The task is to find an effective electron mass of 0.46 mₑ, within 0.05 mₑ, among 10 crystals that contain oxygen. Candidates are calculated one at a time using vdW-DF-cx in SIESTA. For each candidate, the minimum direct gap is known from earlier calculations and is shown below.

```
candidate                  minimum direct gap (eV)
CrMoO6 (Amm2)                                 1.99
Hf3TiO8 (I-42m)                               3.51
ZnSn3O4 (P4mm)                                1.53
K4Br2O (I4/mmm)                               1.13
LiNbAlSbO6 (Pm)                               2.90
BaTiO3 (cubic perovskite)                     1.91
GeSnO4 (Pmn2_1)                               0.34
LaCuO2 (R-3m)                                 2.56
BiSbO4 (Cmmm)                                 1.49
Si3GeO8 (Pmmm)                                3.40
```

Candidates are chosen using a trend seen in earlier results for crystals that contain oxygen. Those with a larger minimum direct gap mostly show a larger effective electron mass. The first candidate is BiSbO4, and its effective electron mass comes out as 0.37 mₑ. This is too low, so the next candidate has a larger minimum direct gap: ZnSn3O4, with 1.53 eV. It gives 0.43 mₑ. This is within the tolerance, so this crystal is the one sought.